This workflow looks for the pressure that brings the lattice parameter a of Si3C (P-4m2) to 3.3361 Å, allowing a deviation of 0.0030 Å, and answers the question with Tersoff calculations in LAMMPS. Calculations are limited to a fixed set of settings, namely 0, 3, 6 and 9 GPa.

A first calculation at 6 GPa yields 3.3574 Å.

It is known that pressure usually shortens the lattice parameters. With the value so far too high, the workflow continues on the side this indicates and calculates 9 GPa, which yields 3.3380 Å. The result is within the tolerance, so the workflow accepts it and stops the search.